### How we set the band gap of AlInO3 (R32) by changing the biaxial strain in the (11-20) plane

We wanted to find the biaxial strain in the (11-20) plane at which AlInO3 (R32) had a band gap of 4.097 eV, give or take 0.010 eV. For that we ran HSE06@PBE in GPAW 26.7.0. All the crystal structures had been relaxed beforehand with PBEsol, and those were the structures the calculations used. Only the settings -0.8, 0, +0.8 and +1.6 % are admissible for the calculations.

We opened with a run at 0 %. It returned 4.168 eV.

The value was above the target, but a single point did not show the direction, so we tried +0.8 % next and got 4.095 eV. So we had hit the target within the tolerance and stopped.